This search looks for the biaxial strain in the (001) plane that gives ZnAu (CsCl type) a maximum zone-centre phonon frequency without LO shift of 159.4 cm⁻¹, within 0.8 cm⁻¹. All runs use PBEsol in VASP. Calculations can be done for -3.6, -2.4, -1.2 and 0 % and for no other settings.

At 0 %, the first calculation gives 142.5 cm⁻¹. An extreme setting was used for the first run. The value it gave was too low. The search can only move one way from there. −1.2 % came next. It gave 150.0 cm⁻¹.

A straight line through the last two runs reaches the target at about −2.7 %. The nearest available setting is −2.4 %. It gives 156.5 cm⁻¹. The last step went the right way but not far enough. The next run is at −3.6 %. It gives 158.9 cm⁻¹. The value is within the tolerance. The target was 159.4 cm⁻¹. Runs made: four runs.